### What strain along [010] under uniaxial stress gives WMo (C2/m) the wanted mean nearest-neighbour distance

Target for WMo (C2/m): a mean nearest-neighbour distance of 2.7069 Å, within 0.0006 Å. I vary the strain along [010] under uniaxial stress and calculate each setting with PET-OMAD-S in UPET. I can only run the calculations at 0, +0.5, +1 and +1.5 %.

At 0 % the first run gives 2.7178 Å.

My first run was at one end of the range of settings, and its value came out too high. That leaves only settings on one side, so I ran +1 % next. It gives 2.7114 Å.

Taking the last two points as a straight line puts the target at roughly +1.70 %, so I go to +1.5 %, the nearest setting. It gives 2.7068 Å.

That is within the tolerance, so I stop here after three runs.

Table of all runs so far, in the order made:

| strain (%) | mean nearest-neighbour distance (Å) |
|---|---|
| 0 | 2.7178 |
| 1 | 2.7114 |
| 1.5 | 2.7068 |